The question is which thickness of a film with (11-20) faces gives YScInN3 (P3m1) an electron affinity of 2.85 eV, allowing 0.02 eV. It is settled by PBE calculations in Quantum ESPRESSO. Runs exist for 5, 6.7, 8.4 and 10.1 Å only.

At 5 Å, the starting point, the result is 3.19 eV. Too high a value at the very first setting, which lies at one end of the range, leaves settings on one side only. Of these, 8.4 Å is tried next and gives 2.84 eV. With that, the result lies within the tolerance, and the search stops after two runs.